**Biaxial strain in the (001) plane and the density of TiTaSi4 (Amm2)**

At which biaxial strain in the (001) plane does the density of TiTaSi4 (Amm2) reach 6.652 g/cm³, within 0.008 g/cm³? PBEsol calculations in GPAW 26.7.0 answer this. The entries for this crystal cover -0.75, 0, +0.75 and +1.5 % and no other settings.

At +1.5 %, the starting point, the result is 6.498 g/cm³. The value so far is too low. Since stretching a crystal usually lowers its density, the next run uses 0 %, which gives 6.598 g/cm³. The last two results, joined by a straight line, point to about -0.81 %. At -0.75 %, the nearest setting, the result is 6.649 g/cm³. This is within the tolerance of the target, and the search ends after three runs.